Calculations with VASP 6.6.1 at the PBEsol level were used to find the pressure for which the lattice parameter a of K2Te (antifluorite) lies within 0.020 Å of 7.810 Å. Only a fixed set of settings could be run, namely 0, 1, 2, 3 and 4 GPa.

A first run at 0 GPa resulted in 8.099 Å. It is known that pressure usually shortens the lattice parameters. Because the current value was too high, this pointed to 1 GPa as the next setting, and the run there gave 7.937 Å. The last two runs, joined by a straight line, point to about 1.8 GPa. I therefore calculated at 2 GPa and obtained 7.809 Å. Since this value lies within the tolerance, no further runs were needed, and the search took three runs in total.

For reference, every run mentioned in this article appears in the table below, in the sequence in which it was made.

| pressure (GPa) | a (Å) |
|---|---|
| 0 | 8.099 |
| 1 | 7.937 |
| 2 | 7.809 |